Here the pressure is varied until the density of ZrHfO4 (P4/mmm) lies within 0.02 g/cm³ of 9.10 g/cm³. Every run uses PBEsol and the program VASP 6.6.1. The settings at which a run can be made are 0, 5, 10 and 15 GPa, and none besides.

The first run, at 0 GPa, gives 8.64 g/cm³. It is known that pressure raises the density. With the present result too low, that points us towards 10 GPa, and the calculation there gives 8.95 g/cm³. A linear estimate from the last two runs puts the target at roughly 14.8 GPa. The nearest setting we can use is 15 GPa, and there the result is 9.09 g/cm³. That result is close enough to the target of 9.10 g/cm³, and the search ends after three runs.